Which of 12 crystals that contain indium has an elastic constant C11 of 271 GPa, within 7 GPa? To find out, the elastic constant C11 is calculated with MACE-MPA-0 in MACE for one candidate at a time.

Each candidate has a formation energy known from earlier calculations. These values appear in the following table.

```
candidate   structure  formation energy (eV/atom)
LiInO          P4/mmm                       -1.23
KMg2InS4        I-42m                       -1.10
AlIn2As2P        P3m1                       -0.30
In4As3P         P-43m                       -0.24
MgIn4CdO8       F-43m                       -1.81
ScInO3            R3c                       -2.68
Ga2In5Sb7         R3m                       -0.12
InAuPd3Sn        P3m1                       -0.44
LiInS          P4/mmm                       -0.54
AlGaIn2O4       P-3m1                       -1.86
InAuSe2          P3m1                       -0.28
ScMnIn2Ni4       R-3m                       -0.26
```

Earlier results for crystals that contain indium show that those with a higher formation energy mostly have a lower elastic constant C11. This trend guides the choice of candidates.

For In4As3P, the first candidate, the calculation gives 74 GPa. Below the target as it is, this result calls for a crystal with a lower formation energy. The choice falls on ScInO3, with -2.68 eV/atom, which gives 274 GPa. This crystal is the one sought, and the search ends after two runs.